# Screening of crystals of space group P-43m that contain sulfur for a given volume per atom

Among 8 crystals of space group P-43m that contain sulfur, we seek one with a volume per atom of 25.1 Å³ within 0.3 Å³. The calculations use PET-OMAD-S as implemented in UPET 0.3.1, one candidate at a time.

For guidance, the known mean atomic mass of each candidate appears below.

| candidate | mean atomic mass (u) |
|---|---|
| Zn4Se3S | 66.3 |
| Zn3CdS4 | 54.6 |
| Hg4Te3S | 152.2 |
| Cd4Se3S | 89.8 |
| Hg4Se3S | 133.9 |
| Cd4TeS3 | 84.2 |
| VCu3S4 | 46.2 |
| ZnCd3S4 | 66.4 |

Previous results on crystals of space group P-43m that contain sulfur indicate that the volume per atom is mostly larger where the mean atomic mass is higher. The search relies on this trend.

We compute VCu3S4 first and obtain 18.8 Å³. Since the value is below the target, we try Cd4TeS3, with a higher mean atomic mass of 84.2 u. This gives 26.9 Å³. Fitting a straight line to the last two results gives a mean atomic mass of about 75.8 u. Of the candidates left, ZnCd3S4 lies closest with 66.4 u. The calculation returns 23.2 Å³. A total of three runs did not yield the wanted crystal. The search rule, together with these results, points to a mean atomic mass between 66.4 u and 84.2 u. None of the untried candidates has a mean atomic mass within these bounds. The result closest to the target was that of Cd4TeS3, at 26.9 Å³.